The aim is to find the biaxial strain in the (0001) plane at which MgZnSn2O6 (R3) has a density of 5.810 g/cm³, within 0.010 g/cm³. Each run is a PBE calculation in VASP. The available settings are -2, -1, 0, +1 and +2 %, and runs at any other setting are not possible.

A first calculation at 0 % yields 5.952 g/cm³. Value too high. The correction follows from the fact that stretching a crystal usually lowers its density, so +1 % is run next and gives 5.879 g/cm³. A linear estimate from the last two runs puts the target near +1.9 %. The next run is at +2 %, the closest setting available, and gives 5.805 g/cm³. That meets the target of 5.810 g/cm³. Search complete.